The volume per atom of CdHgS2 (P3m1) as a function of the strain along [11-20] under uniaxial stress

A search was made for the strain along [11-20] under uniaxial stress at which the volume per atom of CdHgS2 (P3m1) equals 26.406 Å³ to within 0.020 Å³, using PET-OMat-S as implemented in UPET. Calculations are available only at -2, -1, 0, +1 and +2 %, so the search is confined to these settings.

A first run at 0 % produces 26.573 Å³.

Because stretching a crystal usually gives it more volume, a result that is too high points to the side of the range where -2 % lies, and the run at that setting gave 26.403 Å³.

That result falls within the tolerance, which brought the search to an end.